## Determination of the pressure that sets the volume per atom of LiLaTi2O6 (I-42m)

To find the pressure giving LiLaTi2O6 (I-42m) a volume per atom of 11.687 Å³ (tolerance 0.020 Å³), a series of RPBE calculations was run in SIESTA. Only the settings 0, 1.5, 3 and 4.5 GPa can be run.

A first calculation at 0 GPa yields 11.748 Å³. So far the value is too high. It is known that pressure lowers the volume per atom. The next setting is therefore 1.5 GPa, which gives 11.636 Å³. The search ends without a match. Between the adjacent settings 0 GPa and 1.5 GPa the result crosses the target of 11.687 Å³, yet both results lie outside the tolerance. Best result: 11.636 Å³, at 1.5 GPa. Estimated setting for 11.687 Å³ by linear interpolation: about 0.8 GPa.